## Reaching a target minimum direct gap in GaP (zinc blende) by adjusting the shear strain between [001] and [110]

We seek the shear strain between [001] and [110] at which GaP (zinc blende) has a minimum direct gap of 2.10 eV, to within 0.01 eV. The answer comes from rSCAN calculations run in GPAW. Runs can be carried out at 0, +1.5, +3 and +4.5 %, and at no other setting.

At +1.5 %, the first calculation gives 2.19 eV. Since the value is too high and one run gives no trend, a further run follows at +3 %. It gives 2.10 eV. This meets the target of 2.10 eV within the tolerance. Two runs were needed in total.